# Selecting from crystals that contain oxygen by elastic constant C11

Calculations with r2SCAN in VASP, done for one candidate at a time, are used to find which of 11 crystals that contain oxygen has an elastic constant C11 of 165.87 GPa, within 7.00 GPa. Earlier calculations give the following values of formation energy for the candidates.

| candidate | structure | formation energy (eV/atom) |
|---|---|---|
| Sc3AlO | Pm-3m | -1.59 |
| Bi2TeO2 | I4/mmm | -0.98 |
| AlAgO2 | R-3m | -2.23 |
| MgO | wurtzite | -2.92 |
| GaCuO2 | R-3m | -1.54 |
| Ca3SiO | Pm-3m | -1.64 |
| CaTeO4 | I4_1/a | -1.96 |
| Bi2SeO2 | I4/mmm | -1.07 |
| Ca3PbO | Pm-3m | -1.78 |
| CaTiO3 | cubic perovskite | -3.43 |
| KNbO3 | R3m | -2.83 |

Since earlier results for crystals that contain oxygen show a lower elastic constant C11 mostly where the formation energy is higher, the candidates are chosen with this in mind.

Starting with MgO, the calculation gives 209.71 GPa.

For AlAgO2, chosen for its higher formation energy of -2.23 eV/atom after a result that was too high, the calculation gives 320.67 GPa.

Contrary to the rule of thumb, the result for AlAgO2 is further from the target. The formation energy alone does not settle the matter, and the search proceeds. With the value above the target, Bi2TeO2 is tried next for its higher formation energy of -0.98 eV/atom. The result is 152.08 GPa.

The last two results, joined by a straight line, point to a formation energy of about -1.08 eV/atom. Taking Bi2SeO2 (-1.07 eV/atom), the closest remaining, gives 167.26 GPa.

Since the result falls within the tolerance of the target, this crystal is the answer and the search ends.